Tuning the mean nearest-neighbour distance of MgI2 (R-3m) by biaxial strain in the (0001) plane

For MgI2 (R-3m), the biaxial strain in the (0001) plane is varied until the mean nearest-neighbour distance is 2.885 Å within 0.001 Å. All runs use PBE+D3(BJ) in VASP 6.6.1. The settings open to calculation are -2.4, -1.6, -0.8 and 0 %, and no others.

Starting at 0 % gives 2.911 Å. The value so far is too high. Since stretching a crystal usually moves its atoms apart, the next run uses -0.8 %, which gives 2.902 Å.

Taking the last two runs as a straight line, the target falls at about -2.31 %. The closest setting available, -2.4 %, yields 2.885 Å. The result is within the tolerance, and the search stops.

The following table collects the runs in the sequence in which they were performed.

```
strain (%),mean nearest-neighbour distance (Å)
0,2.911
-0.8,2.902
-2.4,2.885
```